We seek the biaxial strain in the (001) plane at which V2WO8 (Cmm2) attains a mean nearest-neighbour distance of 1.7408 Å, within 0.0010 Å, using PBEsol calculations in VASP. Calculations are, however, available only at -1, -0.5, 0, +0.5 and +1 %, so the answer must be drawn from these settings alone.

Starting at 0 %, one obtains 1.7461 Å. Because stretching a crystal usually moves its atoms apart, a value that is too high indicates which side of the range to explore. The next run, at -1 %, yields 1.7369 Å.

Taking the last two results to lie on a straight line gives an estimate of about -0.58 %, and the run is made at the nearest available setting, -0.5 %. It gives 1.7414 Å. The target of 1.7408 Å is thereby met to within the tolerance, and the search stops here.